Searching over biaxial strain in the (0001) plane for a target maximum zone-centre phonon frequency without LO shift in Ga4SeS3 (P3m1)

Here we search for one setting. What biaxial strain in the (0001) plane brings the maximum zone-centre phonon frequency without LO shift of Ga4SeS3 (P3m1) to 365 cm⁻¹? We accept any result within 1 cm⁻¹. The runs use VASP with PBE+D3(BJ). The answer must come from the settings we can actually run. Those are -2.4, -1.6, -0.8 and 0 %, and only those.

We start at 0 %. The result is 350 cm⁻¹. We started at the extreme setting. The value was too low. So we can only move in one direction, and -0.8 % comes next. It gives 355 cm⁻¹.

From a straight line through the last two results, we expect the target near -2.40 %. The nearest setting on offer is -2.4 %. There we get 365 cm⁻¹. That meets the tolerance. No further runs are needed.